At which pressure does the c-axis phonon-limited resistivity at 300 K of TaB2 (P6/mmm) reach 9.8 μΩ cm, within 0.2 μΩ cm? This section answers the question with r2SCAN calculations in the unnamed plane-wave code. The set of allowed settings is limited to 0, 2, 4 and 8 GPa.

As a starting point, we take 4 GPa. The result is 10.4 μΩ cm.

We are above the target, but one run cannot tell us the direction. A second run at 0 GPa gives 11.7 μΩ cm.

The last step went the wrong way. So the next run is on the other side, at 8 GPa, and gives 9.5 μΩ cm.

The target 9.8 μΩ cm lies between the results for 4 GPa and 8 GPa, which are neighbouring settings, but neither result is within the tolerance. The closest is 8 GPa, with 9.5 μΩ cm. A straight line between the two results reaches the target at about 6.7 GPa.